# Targeting a prescribed density of Rb2S (antifluorite) via the pressure

Objective: the pressure at which Rb2S (antifluorite) has a density of 3.28 g/cm³, to within 0.02 g/cm³. Method: r2SCAN as implemented in GPAW. Calculations are available only at the following settings: 0, 1, 2 and 3 GPa.

An initial run at 0 GPa gives 2.89 g/cm³.

The current value is too low. Since pressure raises the density, the next run uses 1 GPa and gives 3.04 g/cm³.

A linear fit to the two most recent results places the target near 2.6 GPa. At 3 GPa, the nearest setting available, the result is 3.28 g/cm³.

This agrees with the target within the tolerance. The search ends after three runs.